Selecting from crystals of four elements by refractive index

Which of 15 crystals of four elements has a refractive index of 2.212, within 0.030? The refractive index is calculated with PBEsol in the unnamed code, one candidate at a time. The table below gives the band gap of every candidate, taken from earlier calculations.

| candidate | structure | band gap (eV) |
|---|---|---|
| Li3AlGa2O6 | P-31m | 4.49 |
| LaScBr4Cl2 | Pm | 2.30 |
| TaCu3Se2S2 | Cmm2 | 1.64 |
| BaZr2SnO6 | Pmm2 | 2.78 |
| NbIn2SbO8 | Cm | 1.88 |
| AlAgSiS4 | I-4 | 2.76 |
| Ca4LiB3N6 | Im-3m | 2.18 |
| BaSrPbF6 | P3m1 | 4.77 |
| BaZrAl2O6 | R32 | 3.09 |
| Ba2SiGeN4 | I-4 | 2.38 |
| Ca2HfTiO6 | P4/mmm | 1.69 |
| SiBPN4 | R3 | 4.12 |
| NaLiNb2O6 | C2/c | 3.82 |
| Ba2HfTiO6 | Amm2 | 2.84 |
| Mg2GaIn3O8 | R-3m | 1.97 |

In crystals of four elements, as earlier results show, the refractive index mostly falls as the band gap rises: a larger band gap goes with a lower refractive index. This guides the search.

For a start, Li3AlGa2O6 is taken. Its refractive index is 1.878.

The result is below the target. A crystal with a smaller band gap is next, BaZrAl2O6 at 3.09 eV, and it gives 2.216.

This crystal is the one that was looked for, and the search ends after two runs.